The question is at which pressure the mean nearest-neighbour distance of TiBiO3 (cubic perovskite) reaches 2.1160 Å, within 0.0010 Å. It is answered by PBEsol calculations in VASP 6.6.1. Runs may be carried out at 0, 2, 4 and 6 GPa, and at no other settings.

At 0 GPa, a value of 2.1233 Å is found in the first run. Because pressure usually brings the atoms closer together, a value that is too high indicates on which side the next setting should lie. The setting 2 GPa was taken and yielded 2.1162 Å. The target of 2.1160 Å is met at 2 GPa, with 2.1162 Å. Two runs were needed.